Below, the biaxial strain in the (001) plane is varied for AlCoNi (Cm) until its volume per atom lies within 0.020 Å³ of 11.436 Å³. The calculations were done in VASP with PBE. Calculations are available only at the following settings: -2, -1, 0, +1 and +2 %.

We start at 0 %, which gives 11.645 Å³.

We know that stretching a crystal usually gives it more volume. With the value too high, the next run uses -1 % and gives 11.533 Å³.

The last two runs, joined by a straight line, point to about -1.9 %. The nearest available setting is -2 %. It gives 11.437 Å³.

This meets the target within the tolerance. In total the search took three runs.